Density of states near the Fermi level of LuB2 (P6/mmm) as a function of share of Lu replaced by Zr

At what share of Lu replaced by Zr is the density of states near the Fermi level of LuB2 (P6/mmm) equal to 0.269 states/eV per atom, within 0.009 states/eV per atom? PBEsol calculations in CP2K give the answer. Calculations can be done at 0, 33.3, 66.7 and 100 % and at no other setting.

First run: 100 %, result 0.092 states/eV per atom. Starting at the extreme setting left a value that is too low. Every remaining setting lies on one side. The next run uses 66.7 % and gives 0.178 states/eV per atom.

A straight line through the two latest runs points to about 31 %. The run at 33.3 %, closest to it, gives 0.246 states/eV per atom. The direction holds, so the next run continues to 0 %. It gives 0.272 states/eV per atom. That result is close enough to 0.269 states/eV per atom. The search stops after four runs.